The search covers 11 crystals that contain scandium, looking for a band gap of 0.79 eV within 0.10 eV. I calculated the band gap for one candidate at a time, with PBEsol in GPAW. Previous calculations provide the formation energy of all candidates, as follows:

| candidate | formation energy (eV/atom) |
|---|---|
| Sc3BiO6 (R3) | -2.9900 |
| CsScCl4 (R-3m) | -2.0230 |
| SrCaScReO6 (F-43m) | -2.7056 |
| ScAlTe2H2 (Pmm2) | -0.4104 |
| Sc2FeSbO6 (Cm) | -2.2572 |
| Sc2V2NiAg (P4/mmm) | -0.0136 |
| Sc2Al3InN6 (P31m) | -1.2113 |
| Sc3SbTe3Se3 (Cm) | -1.0981 |
| YSc3AlInN6 (Pmm2) | -1.4018 |
| LuScTi2O7 (C2/m) | -3.3439 |
| ScB12 (Fm-3m) | -0.2157 |

Earlier results for crystals that contain scandium show that those with a higher formation energy mostly have a smaller band gap. That gives a sensible way to choose which candidate to try. I started with Sc2V2NiAg, which gives 0.00 eV. The value is too low. Going to a lower formation energy leads to ScAlTe2H2 at -0.4104 eV/atom, which gives 0.00 eV. The result is below the target. I therefore moved to a crystal with a lower formation energy, namely Sc3SbTe3Se3 (-1.0981 eV/atom), which gives 0.60 eV. From a linear estimate based on the last two results, a formation energy of about -1.3159 eV/atom is needed. Among the remaining crystals YSc3AlInN6, at -1.4018 eV/atom, is nearest to that. It gives 0.76 eV. That is close enough to 0.79 eV, so the search stops with this crystal.